Candidate by candidate, PW91 calculations in PySCF test 12 crystals that contain arsenic for a band gap within 0.1 eV of 0.7 eV. Before these calculations, PBEsol relaxes the crystal structures. We already know the mean atomic mass for all candidates. Here are the values.

| candidate | mean atomic mass (u) |
|---|---|
| GdAs (rock salt) | 116.09 |
| Al3SbAs2 (P3m1) | 58.76 |
| GaAl3As4 (P-43m) | 56.29 |
| Al4SbAs2P (Pmm2) | 51.31 |
| GaAs (wurtzite) | 72.32 |
| SiPbAs2 (R3m) | 96.28 |
| Al2In2SbAs3 (Pmm2) | 78.77 |
| Ag3AsO4 (P-43n) | 57.82 |
| AlGaIn2SbAs3 (Pmm2) | 84.11 |
| TbAs (rock salt) | 116.93 |
| CdAs (Pbca) | 93.67 |
| AlAs (wurtzite) | 50.95 |

Earlier results for crystals that contain arsenic show that those with a higher mean atomic mass mostly have a smaller band gap. This trend guides the choice of candidates.

1. AlAs goes first, with a band gap of 1.8 eV.
2. That is too high, so we pick a crystal with a higher mean atomic mass: SiPbAs2, with 96.28 u. It gives 0.0 eV.
3. A linear estimate places the target at a mean atomic mass of about 78.65 u. The candidate nearest to that is Al2In2SbAs3, at 78.77 u, and it gives 0.5 eV.
4. Drawing a straight line through the latest two points, we expect the target at a mean atomic mass of about 71.77 u. GaAs, with 72.32 u, is the nearest choice and returns 0.4 eV.
5. GaAs goes the wrong way, which shows that the mean atomic mass alone does not decide the outcome. We carry on. Since the value lies below the target, we choose Al3SbAs2 for its lower mean atomic mass, 58.76 u. Its result is 0.7 eV.

This crystal fits the target, and the search finishes after five runs.